### Finding a chosen Debye temperature among crystals that contain calcium

Which of 9 crystals that contain calcium has a Debye temperature of 358 K, within 9 K? The Debye temperature is calculated for one candidate at a time. The calculations use MACE-MPA-0 in MACE.

The table below shows the mean nearest-neighbour distance for each candidate. These values come from earlier calculations.

```json
[
  {"candidate": "CaLaAl2O6", "structure": "Fm-3m", "mean nearest-neighbour distance (Å)": 2.05},
  {"candidate": "CaSeO4", "structure": "Cmcm", "mean nearest-neighbour distance (Å)": 1.79},
  {"candidate": "Ca4Se3O", "structure": "Pm-3m", "mean nearest-neighbour distance (Å)": 2.88},
  {"candidate": "Ca4CdO5", "structure": "Immm", "mean nearest-neighbour distance (Å)": 2.40},
  {"candidate": "SrCa2Te3", "structure": "C2/m", "mean nearest-neighbour distance (Å)": 3.22},
  {"candidate": "BaCaRu2O6", "structure": "P4/mmm", "mean nearest-neighbour distance (Å)": 2.14},
  {"candidate": "BaCa3O4", "structure": "C2/m", "mean nearest-neighbour distance (Å)": 2.41},
  {"candidate": "CaAl2C2", "structure": "P2/m", "mean nearest-neighbour distance (Å)": 2.09},
  {"candidate": "Ca3AsN", "structure": "Pm-3m", "mean nearest-neighbour distance (Å)": 2.58}
]
```

Among crystals that contain calcium, a larger mean nearest-neighbour distance mostly goes with a lower Debye temperature. Earlier results show this. We use it to pick the next candidate. CaSeO4 is calculated first. The result is 376 K. That is too high. So the next crystal should have a larger mean nearest-neighbour distance. The choice is CaLaAl2O6, with a mean nearest-neighbour distance of 2.05 Å. It gives 578 K. The result for CaLaAl2O6 moved away from the target. This goes against the rule of thumb. So the mean nearest-neighbour distance is not all that counts. The search goes on. To lower the result, the search moves to a larger mean nearest-neighbour distance: Ca4Se3O, with 2.88 Å, gives 358 K. This is the crystal we were looking for.